**Crystal selection by density of states near the Fermi level among crystals of space group P3m1**

Target: density of states near the Fermi level of 0.458 states/eV per atom, tolerance 0.008 states/eV per atom. Candidates: 12 crystals of space group P3m1. Method: LDA. Program: GPAW with local orbitals. Calculations are made one candidate at a time. Atomic positions and cell parameters were taken from a preceding rev-vdW-DF2 relaxation. For guidance, the previously known mean atomic mass of each candidate is listed.

```
candidate,mean atomic mass (u)
Si3Ge2PbC2,57.6
Si2Ge2SnC,55.4
HfVPtSe6,99.8
VSnSe2S2,65.3
TiTeS,69.2
VGe2SbTe5,106.2
ScGe2BiO5,53.2
HfReTe4,145.8
MoSnTe3Se,112.7
GaGe2SbTe5,108.3
ZrVPtSe6,90.1
TiVPtSe6,85.3
```

Earlier results for crystals of space group P3m1 show that those with a higher mean atomic mass mostly have a higher density of states near the Fermi level. This guides the choice of candidates.

1. The first candidate is ZrVPtSe6. Its density of states near the Fermi level is 0.397 states/eV per atom.
2. The value is too low. VGe2SbTe5, with its higher mean atomic mass of 106.2 u, is calculated next and yields 0.455 states/eV per atom.

The value lies within the tolerance around the target of 0.458 states/eV per atom, so this crystal is the one sought.